Here we search among crystals. There are 10 crystals with the zinc-blende structure to choose from. We want a volume per atom of 29.3 Å³ (within 1.0 Å³). Each calculation uses VASP with PBEsol and covers one candidate. The mean atomic mass needs no new calculation. Here are the known values for all candidates.

```
candidate	mean atomic mass (u)
ScP	37.97
AgI	117.39
AgBr	93.89
SnO	67.35
NiAs	66.81
SnTe	123.16
LaAs	106.92
BeS	20.54
LiC	9.48
InBi	161.90
```

Among crystals with the zinc-blende structure, a higher mean atomic mass mostly goes with a larger volume per atom. This guides our choice. The first candidate is BeS. Its volume per atom comes out at 14.2 Å³. Since the value is too low, a crystal with a higher mean atomic mass is chosen next. This is LaAs, with 106.92 u, and it gives 37.9 Å³. From a straight line through the last two results, we expect the target near a mean atomic mass of 75.58 u. Among those left, SnO is nearest, with 67.35 u. There we get 19.4 Å³. Draw a straight line through the last two results. It puts the target at a mean atomic mass of about 88.53 u. Of the candidates left, AgBr comes nearest, at 93.89 u. It gives 28.9 Å³. AgBr gives 28.9 Å³. That meets the target of 29.3 Å³. It took four runs.